Task: among 14 crystals of space group C2/m, find one with a mean nearest-neighbour distance of 1.3147 Å to within 0.0300 Å. Candidates are calculated one after another with SevenNet-l3i5+D3(BJ) in SevenNet. Here is the mean atomic mass for every candidate, known before the search:

| candidate | mean atomic mass (u) |
|---|---|
| Mg2In2O5 | 39.80 |
| SbAsTe2S | 96.79 |
| Y2SiGeO7 | 35.50 |
| ZrHf2S6 | 71.17 |
| As2S3 | 49.20 |
| GeP | 51.80 |
| TiGe3O8 | 32.81 |
| Li2LuBiS4 | 65.76 |
| As2Te3 | 106.53 |
| Hf2SnS6 | 74.23 |
| SnH4N2F2 | 20.97 |
| ZnSnO3 | 46.42 |
| Y6ScInN8 | 50.33 |
| Hg3Bi2S2Cl8 | 91.16 |

For crystals of space group C2/m, past results show mean atomic mass and mean nearest-neighbour distance mostly rising together: a higher mean atomic mass, a larger mean nearest-neighbour distance. That steers the search. The first run is Hg3Bi2S2Cl8, giving 2.6124 Å. Too high, so we chose SnH4N2F2, with a lower mean atomic mass of 20.97 u. It gives 1.3234 Å. This one fits 1.3147 Å within the tolerance, so the search ends here after two runs.